Finding the pressure that gives KAgIBr (R3m) a chosen minimum direct gap

We seek the pressure at which KAgIBr (R3m) has a minimum direct gap of 3.378 eV, to within 0.005 eV. The answer comes from HSE06@PBE calculations run in GPAW 26.7.0. The geometries used here come from an earlier relaxation with PBE. Calculations are available only at 0, 0.5, 1 and 1.5 GPa.

A first run at 0 GPa gives 3.313 eV.

The first run used an extreme setting, and its value was too low. Only settings on one side therefore remain. The next run uses 1 GPa. It gives 3.376 eV.

The run at 1 GPa meets the target with a value of 3.376 eV. This required two runs in total.